This memo records a search for the biaxial strain in the (11-20) plane at which GeSiC2 (P3m1) reaches a minimum direct gap of 3.809 eV, give or take 0.050 eV. All runs use GFN1-xTB in tblite. The settings open to me are 0, +1.2, +2.4 and +3.6 %. Nothing in between can be run.

At +2.4 % the result is 3.188 eV. The value is below the target. With only one point I cannot tell which way to move, so I ran a second calculation at 0 %, which gives 3.812 eV. That meets the target within tolerance. I ended the search after two runs. Exactly 3.809 eV would need about +0.01 %, interpolated between the runs.